At which biaxial strain in the (001) plane does the volume per atom of Li8S3O (Pm-3m) reach 13.45 Å³, within 0.03 Å³? We answered this with calculations using PET-OMAD-S in UPET 0.3.1. The available runs are restricted to 0, +0.75, +1.5 and +2.25 %, and intermediate settings were not computed.

The search began at 0 %, where the value is 13.12 Å³.

It is known that stretching a crystal usually gives it more volume. As the value so far is too low, the search turned to +0.75 %, where the result was 13.28 Å³.

A linear estimate from the last two runs points to about +1.55 %. We used +1.5 %, as near to this as possible, and found 13.45 Å³.

The target, 13.45 Å³, is thus reached within the tolerance after three runs, and the search ends.